Which strain along [001] under uniaxial stress gives Zn2HgTe3 (P1) the wanted mean nearest-neighbour distance

This entry tracks a search over strain along [001] under uniaxial stress for Zn2HgTe3 (P1). The target is a mean nearest-neighbour distance of 2.653 Å within 0.001 Å, and each run uses PBEsol in the unnamed plane-wave code. Runs can be done at -2.4, -1.2, 0, +1.2 and +2.4 % only.

Starting point 0 % yields 2.657 Å. Result too high at this point. It is known that stretching a crystal usually moves its atoms apart. Following that, -2.4 % was tried and gave 2.648 Å. Fitting a straight line to the last pair of runs points to about -1.1 %. At -1.2 %, the nearest setting on offer, the result is 2.653 Å. That is within tolerance, so the search stops here.